At what biaxial strain in the (001) plane does the density of Si13Ge3 (Pm) come to 2.83 g/cm³, within 0.01 g/cm³? Calculations with PBE in GPAW answer this. The available settings are limited to -1.5, -0.75, 0, +0.75 and +1.5 %.

Our first try is at 0 %, which gives 2.87 g/cm³. Our current value is too high, and stretching a crystal usually lowers its density. The search therefore moves to +1.5 %, which gives 2.80 g/cm³. The last two runs, joined by a straight line, put the target at roughly +0.86 %. At +0.75 %, the closest setting to that, the result is 2.84 g/cm³. This lies within the tolerance around the target of 2.83 g/cm³, and the search stops after three runs.